## Matching a required volume per atom of SiSn3O8 (Cmmm) through the biaxial strain in the (100) plane

The aim of this part was to find the biaxial strain in the (100) plane at which the volume per atom of SiSn3O8 (Cmmm) reached 11.65 Å³, within 0.03 Å³. To answer this, calculations were run with PBE in GPAW. The only settings at which runs could be carried out were 0, +1, +2 and +3 %.

I started at 0 %, which gave 11.29 Å³. At this point the value was too low. From physics, stretching a crystal usually gives it more volume. Following this, +2 % was run next and gave 11.65 Å³. This result was close enough to the target of 11.65 Å³, and the search was stopped after two runs.